# Finding the pressure that gives CaSnO3 (R-3) a chosen change in volume per atom

The aim was to find the pressure that brings the change in volume per atom of CaSnO3 (R-3) to -4.368 %, within 0.300 %. I calculated it with PBEsol in VASP. The answer has to come from runs at 3, 6, 9 and 12 GPa, as I cannot run at any other setting.

A first calculation at 9 GPa gives -5.993 %.

This is below the target. To learn which way to go, I made a second run at 6 GPa and obtained -4.186 %. The result meets the target of -4.368 % within the tolerance, so the search ends after two runs.